**A search by electronic permittivity among crystals that contain oxygen**

Which of these 9 crystals that contain oxygen has an electronic permittivity of 3.06, within 0.09? Each candidate is calculated in turn, with PBEsol in VASP. Below is the band gap for each candidate, taken from earlier calculations.

| candidate | band gap (eV) |
|---|---|
| SrCO3 (R-3c) | 4.691 |
| Sc2O3 (R-3c) | 4.168 |
| Si2GeSnO8 (Imm2) | 2.573 |
| ZnBeO2 (C2/m) | 2.348 |
| Sr3ZnO4 (Cmmm) | 1.886 |
| K3NaS2O8 (P-3m1) | 5.480 |
| Mg2HfTiO6 (R3) | 3.800 |
| LaGaO3 (R-3c) | 3.687 |
| Mg7ZnO8 (Cmmm) | 3.817 |

For crystals that contain oxygen, a larger band gap mostly goes with a lower electronic permittivity. We use this to pick the next candidate.

First candidate: K3NaS2O8, giving 2.37.

Since the result is too low, the next candidate has a smaller band gap. This is SrCO3, with 4.691 eV. Its result: 2.67.

The last two results define a straight line. It meets the target near a band gap of 3.665 eV. Closest left: LaGaO3, at 3.687 eV, giving 5.05.

A straight line through the last two results puts the target at a band gap of about 4.526 eV. Of the candidates left, Sc2O3 comes nearest, at 4.168 eV. It gives 4.83.

The search ends without a match. The results so far and the search rule place the wanted band gap between 4.168 eV and 4.691 eV. No untried candidate has a band gap in that range. The closest result was that of SrCO3, at 2.67.